The pressure at which Mg2TeS (P4/mmm) reaches a target band gap

The question is which pressure gives Mg2TeS (P4/mmm) a band gap of 1.795 eV, within 0.005 eV. It is answered by calculations with HSE06@PBE, carried out in GPAW 26.7.0. The structures used had previously been relaxed with r2SCAN. Calculations are available only at the following settings: 0, 2, 4 and 8 GPa.

A first calculation at 0 GPa gives 1.736 eV. With the first value too low at an end of the available range, all remaining settings lie on one side of it. Next comes 2 GPa, at which the result is 1.768 eV. On a straight line through the two latest runs, the target falls at about 3.7 GPa. At 4 GPa, the nearest setting, the value is 1.795 eV. That is close enough to 1.795 eV, and no further runs are made. In total three runs were needed.

The following table gives each of these runs in turn, in the order in which they were carried out.

\begin{tabular}{lr}
\hline
pressure (GPa) & band gap (eV) \\
\hline
0 & 1.736 \\
2 & 1.768 \\
4 & 1.795 \\
\hline
\end{tabular}